## Locating a given elastic constant C44 among crystals that contain lanthanum

This entry documents a search among 13 crystals that contain lanthanum for an elastic constant C44 of 51.38 GPa (tolerance 2.00 GPa), evaluating candidates individually with PET-OMAD-S in UPET.

The table below lists, for each candidate, the mean nearest-neighbour distance obtained in earlier calculations.

```
candidate,structure,mean nearest-neighbour distance (Å)
La2Bi,I4/mmm,3.33
BaLaAl4,P6/mmm,2.94
LaMg,CsCl type,3.39
SrLaGe4,P6/mmm,2.80
LaPb3,Cu3Au type,3.47
LaN,rock salt,2.64
LiLa2Rh2,P4/mbm,2.89
La2ZnPtGe2,P-6m2,2.72
LaIr2Si2,I4/mmm,2.56
CsLaAsCl,R3m,3.11
LaTl3,Cu3Au type,3.40
LaRu2Si2,I4/mmm,2.55
LaZnPt2,P4/mmm,2.81
```

The choice of candidate is guided by earlier results for crystals that contain lanthanum: where the mean nearest-neighbour distance is larger, the elastic constant C44 is mostly lower.

The first calculation, for La2Bi, yields 0.85 GPa. Since the result is below target, La2ZnPtGe2 is chosen for its smaller mean nearest-neighbour distance of 2.72 Å. It gives 38.56 GPa. This result is too low. A crystal with a smaller mean nearest-neighbour distance is therefore next. This is LaIr2Si2, with a mean nearest-neighbour distance of 2.56 Å. It gives 110.75 GPa. On a straight line through the last two points, the target corresponds to a mean nearest-neighbour distance of approximately 2.69 Å. The nearest remaining crystal, LaN (2.64 Å), gives 51.26 GPa. The search therefore ends with this crystal, having required four runs in total.